# Pressure and the lattice parameter c of BaZrAl2O6 (P4/mmm): locating a target value

We want the lattice parameter c of BaZrAl2O6 (P4/mmm) to be 7.404 Å, within 0.010 Å. The question is which pressure gives this. Calculations with r2SCAN in VASP answer it. Only the following settings can be computed: 0, 5, 10 and 20 GPa.

The first setting is 20 GPa. The value there is 7.254 Å. The value so far is too low. We know that pressure usually shortens the lattice parameters. So the next setting is 5 GPa, on the side this points to. It gives 7.401 Å. This value is close enough to the target of 7.404 Å. The search stops here.